## Crystals of four elements: selection by effective electron mass

This entry seeks a crystal with an effective electron mass of 0.177 mₑ, within 0.020 mₑ, among 10 crystals of four elements. Each candidate is calculated in turn with LDA, using CP2K 2026.2. Earlier calculations give the band gap of every candidate, as set out in the following table.

| candidate | band gap (eV) |
|---|---|
| AlGa2SbP2 (Imm2) | 0.706 |
| YGa2InO6 (R3) | 2.429 |
| Zn6Te3SeS2 (P-4m2) | 0.881 |
| LaYH6O6 (P-6) | 3.846 |
| YScIn2N4 (P-1) | 1.068 |
| AlGa4As3P2 (Cm) | 1.169 |
| Sc2Al2InN5 (C2/m) | 1.079 |
| Ga3InSe3S (P3m1) | 0.481 |
| Zr2TiSi3O12 (P2) | 4.181 |
| ScAl2GaO6 (P-3m1) | 3.554 |

For crystals of four elements, earlier calculations indicate that the effective electron mass is mostly larger where the band gap is larger. The selection of candidates follows this trend.

1. Ga3InSe3S is taken first. Its effective electron mass is 0.104 mₑ.
2. With the result below the target, AlGa2SbP2 follows, having a band gap of 0.706 eV, which is larger. Its result is 0.169 mₑ.

With the target of 0.177 mₑ met within the tolerance, the search ends here, after two runs, with this crystal.